Calculations with PBE+D3(BJ) in VASP 6.6.1 were run on one candidate at a time to find which of 14 crystals that contain zinc had a formation energy of -0.6037 eV/atom, within 0.0500 eV/atom.

The following values of mean nearest-neighbour distance, one per candidate, came from earlier calculations.

```
candidate   structure  mean nearest-neighbour distance (Å)
Zn2Ga2S5        P-3m1                                 2.43
Ca2ZnCdO4      P4/mmm                                 2.33
Na2ZnSiSe4      P-3m1                                 2.58
MgZn2CdTe4      P-4m2                                 2.69
ZnSnO2         P2_1/m                                 2.06
ZnSn3O4          Amm2                                 2.11
MgZn2Sn3O6         Pm                                 2.03
Zn4TeSe2S        P3m1                                 2.43
Zn2CdPb         F-43m                                 3.03
ZnGeO3            R3m                                 1.93
ZnPbO3           C2/m                                 2.04
ZnHgSbI          P3m1                                 2.72
ZnHg2Te3           C2                                 2.70
ZnSnS3           P3m1                                 2.45
```

In earlier results for crystals that contain zinc, a higher formation energy was mostly found where the mean nearest-neighbour distance was larger. This trend guided the search.

The first candidate was ZnHgSbI, with a formation energy of -0.1686 eV/atom.

The value was too high. The search moved to a smaller mean nearest-neighbour distance with Zn2Ga2S5 (2.43 Å), which gave -0.6382 eV/atom.

This crystal was within the tolerance of the target, and the search ended after two runs.